In this exercise we ask at which shear strain between [010] and [100] the mean nearest-neighbour distance of PtIrSi2 (Pmn2_1) reaches 2.4094 Å, within 0.0010 Å. We answer the question with SevenNet-l3i5 calculations in SevenNet 0.13.0. Keep in mind that runs are available only at 0, +1.5, +3 and +4.5 %, so the answer has to be one of these values.

As a starting point we take 0 %, and the result is 2.4237 Å. Since the first run already sat at an end of the range and came out too high, the search can only move the other way. +1.5 % gives 2.4120 Å. The last step went in the right direction but not far enough, so we go on to +4.5 %, which gives 2.4046 Å. A linear estimate from the last two runs puts the target at roughly +2.6 %. The nearest setting available is +3 %, which gives 2.4088 Å. This lies within the tolerance of the target, so the search ends here.